Using rev-vdW-DF2 in VASP, the strain along [100] under uniaxial stress was adjusted from run to run to bring the mean nearest-neighbour distance of Sn2TeSe (Pmn2_1) to 2.8778 Å, within 0.0004 Å. The available settings are limited to 0, +0.8, +1.6 and +2.4 %.

The first run, at 0 %, gives 2.8802 Å. The first run used a setting at one end of the available range, and its value was too high. Only settings on one side therefore remain, and the next is +1.6 %, which gives 2.8751 Å. On a straight-line estimate the target falls at about +0.75 %, so the next run is at the nearest setting, +0.8 %. It gives 2.8777 Å. This is within the tolerance of the target, so the search ends here.

The following table sets out each of these runs in turn, from first to last.

| strain (%) | mean nearest-neighbour distance (Å) |
|---|---|
| 0 | 2.8802 |
| 1.6 | 2.8751 |
| 0.8 | 2.8777 |